The question here is at which pressure the change in volume per atom of Ba2TiSnO6 (Fm-3m) reaches -2.553 %, within 0.200 %. I answered it with optB88-vdW calculations in SIESTA. The calculations can only be done at 2, 4, 6 and 8 GPa.

The first run, at 8 GPa, gives -4.625 %. The first result, taken at the outermost setting, was under the target. The search can only move one way from there, so 4 GPa followed, giving -2.483 %. This value is close enough to -2.553 %. No further runs are needed. Interpolation between the runs suggests that -2.553 % is reached exactly at about 4.13 GPa.